We want the change in volume per atom of PtTeSe (P3m1) at -1.9 %, within 0.1 %, and need the pressure that gets us there. Method: PBE+D3(BJ), program: GPAW 26.7.0. The available settings are limited to 0.5, 1, 1.5 and 2 GPa, and the answer must be sought among these.

Starting point 0.5 GPa, result -0.7 %.
Since the first run already used an extreme setting and its value was too high, the search can only move one way. 1.5 GPa is next and gives -1.9 %.
Close enough to -1.9 %, so we're done.